## Search over share of Al replaced by Sc for the target band gap of AlN (wurtzite)

This search looks for the share of Al replaced by Sc at which the band gap of AlN (wurtzite) comes to 3.7 eV, within 0.2 eV, using PBEsol in Quantum ESPRESSO 7.5. Only the settings 0, 25, 50, 75 and 100 % are available for runs.

We start at 75 % and obtain 0.8 eV. Too low, and with only one run the right direction is unclear, so we probe 100 %, which returns 0.3 eV. Since the last step led away from the target, the next run goes to the opposite side, at 50 %, and returns 1.4 eV. The direction is right, the step too small. A run further on, at 25 %, yields 3.6 eV. That is within the tolerance, which ends the search after four runs.